**Biaxial strain in the (0001) plane required for a target minimum direct gap in RbAuC2N2 (R-3)**

For RbAuC2N2 (R-3), the biaxial strain in the (0001) plane giving a minimum direct gap of 4.194 eV, within 0.010 eV, was sought. The runs used HSE06@PBE in GPAW. The calculations used structures previously relaxed with PBE. Runs were available for -1.6, -0.8, 0, +0.8 and +1.6 %, and only for these.

The run at 0 % came first and yielded 4.250 eV. Too high so far. The direction could not be told from one run, so a run at -0.8 % was added, which gave 4.192 eV. The result lay within the tolerance of the target, so no further runs were made. By interpolating between the runs, the setting for exactly 4.194 eV was estimated at about -0.772 %.